Selecting among crystals that contain tungsten by minimum direct gap

Goal: a minimum direct gap of 1.30 eV, within 0.04 eV, among 12 crystals that contain tungsten. Candidates are calculated singly with LDA in GPAW. Before these calculations, all structures were relaxed with a different method, PBE+D3(BJ). The following table gives the known mean atomic mass for every candidate.

\begin{tabular}{lr}
\hline
candidate & mean atomic mass (u) \\
\hline
W4Te3Se5 (P3m1) & 126.08 \\
WMo3S8 (Pm) & 60.68 \\
W2SeS3 (Pm) & 90.47 \\
WMoTe3S (Cm) & 115.77 \\
CrWO6 (Pm) & 41.48 \\
W2Mo2Se3S5 (Pm) & 79.73 \\
WMoSe4 (Pmma) & 99.28 \\
W2TeSe3 (Pmn2\_1) & 122.03 \\
WTeSe (P3m1) & 130.14 \\
W4Se3S5 (P1) & 94.38 \\
WS2 (P6\_3/mmc) & 82.65 \\
WMoSe4 (Cc) & 99.28 \\
\hline
\end{tabular}

Earlier results for crystals that contain tungsten show that those with a higher mean atomic mass mostly have a smaller minimum direct gap. This guides the choice of the next candidate. Starting with CrWO6, the minimum direct gap comes out as 2.40 eV. Too high, so we move to a higher mean atomic mass. For WMoSe4 (Pmma), with 99.28 u, the result is 1.02 eV. Joining the last two results by a straight line gives a mean atomic mass of about 87.55 u. Among those left, W2SeS3, at 90.47 u, is nearest. Its result is 1.47 eV. The linear estimate from the last two results places the target near a mean atomic mass of 93.80 u. The closest candidate left is W4Se3S5 (94.38 u), which yields 1.06 eV. The search ends without a match. From the results so far and the rule that guided the search, the wanted crystal should have a mean atomic mass between 90.47 u and 94.38 u. None of the untried candidates falls in that range. The closest result is that of W2SeS3, with 1.47 eV.